Calculations with PBE+D3 in CP2K serve to find the pressure that brings the mean nearest-neighbour distance of LaCuNCl (R3m) to 2.0426 Å, to within 0.0020 Å. Calculations are available only at 0, 1.5, 3 and 6 GPa, so the answer must be chosen from these settings.

The first run, at 6 GPa, gives 2.0145 Å. It is known that pressure usually brings the atoms closer together. The present value is too low, so the search moves to 3 GPa and obtains 2.0326 Å. A linear estimate from the last two results puts the target at about 1.3 GPa, so the run is made at 1.5 GPa, the closest setting available, and gives 2.0429 Å. This meets the target of 2.0426 Å within the tolerance, and no further runs are needed.